A screen of crystals of space group F-43m for a chosen elastic constant C11

The target is an elastic constant C11 of 108 GPa, within 10 GPa, and the candidates are 10 crystals of space group F-43m. Calculations with GFN1-xTB in tblite 0.8.0 are run for one candidate after another. Before the search begins, the mean nearest-neighbour distance of each candidate is taken from earlier calculations and listed in the table that follows.

```json
[
  {"candidate": "Al2AsP", "mean nearest-neighbour distance (Å)": 2.388},
  {"candidate": "Ga4CdSnO8", "mean nearest-neighbour distance (Å)": 2.066},
  {"candidate": "Si4GePbN8", "mean nearest-neighbour distance (Å)": 1.942},
  {"candidate": "HfSi5N8", "mean nearest-neighbour distance (Å)": 1.891},
  {"candidate": "Si7SnC8", "mean nearest-neighbour distance (Å)": 1.936},
  {"candidate": "Si5PbN8", "mean nearest-neighbour distance (Å)": 1.904},
  {"candidate": "TiSi5N8", "mean nearest-neighbour distance (Å)": 1.864},
  {"candidate": "Si7PbC8", "mean nearest-neighbour distance (Å)": 1.950},
  {"candidate": "In2AsP", "mean nearest-neighbour distance (Å)": 2.593},
  {"candidate": "LiZr4CuS8", "mean nearest-neighbour distance (Å)": 2.414}
]
```

Earlier results for crystals of space group F-43m show that those with a larger mean nearest-neighbour distance mostly have a lower elastic constant C11. The next candidate is chosen with this in mind. For the first candidate, Si5PbN8, the calculation gives 356 GPa. To bring the value down, the next candidate should have a larger mean nearest-neighbour distance. The choice is LiZr4CuS8, at 2.414 Å, which gives 93 GPa. By a straight line through the two latest results, the target lies near a mean nearest-neighbour distance of 2.385 Å. So next is Al2AsP, at 2.388 Å: 97 GPa. To bring the value up, the next candidate should have a smaller mean nearest-neighbour distance. The choice is Ga4CdSnO8, at 2.066 Å, which gives 109 GPa. The target of 108 GPa is met by Ga4CdSnO8, with a calculated value of 109 GPa.